The aim is to find, among 8 crystals with the Heusler structure, one with a linear thermal expansion coefficient at 300 K of 33.5 ×10⁻⁶/K within 0.6 ×10⁻⁶/K. Candidates are calculated one by one using LDA in VASP. The bulk modulus of each candidate is known from earlier calculations and is listed below.

```
candidate  bulk modulus (GPa)
LiAlCu2                   107
LiAlAu2                   124
Mg2AgRh                   110
Li2MgIn                    37
LiGa2Rh                   134
Li2MgTl                    35
LiAlAg2                    96
LiGa2Ir                   150
```

For crystals with the Heusler structure, earlier calculations indicate that a smaller linear thermal expansion coefficient at 300 K mostly accompanies a higher bulk modulus. The candidates are ranked accordingly. The search starts with Mg2AgRh. Its linear thermal expansion coefficient at 300 K comes out at 14.5 ×10⁻⁶/K. As the value falls short of the target, a crystal with a lower bulk modulus is chosen next. This is Li2MgTl, at 35 GPa, and the result is 33.8 ×10⁻⁶/K. This is the crystal the search was looking for, so it ends here.